The aim of this search is to find the biaxial strain in the (001) plane at which the density of CrFeCl4 (Cm) reaches 3.333 g/cm³, within 0.010 g/cm³. Each setting is checked by a calculation with rev-vdW-DF2 in VASP. Runs are possible only at the following settings: -2.4, -1.2, 0, +1.2 and +2.4 %.

The search begins at 0 %, where the calculation gives 3.285 g/cm³.

The value obtained so far is too low. Because stretching a crystal usually lowers its density, the search moves to -2.4 %, which gives 3.393 g/cm³.

A linear estimate based on the last two runs gives about -1.1 %, and the run at the nearest available setting, -1.2 %, results in 3.337 g/cm³.

Since the result falls inside the tolerance, the search is complete after three runs.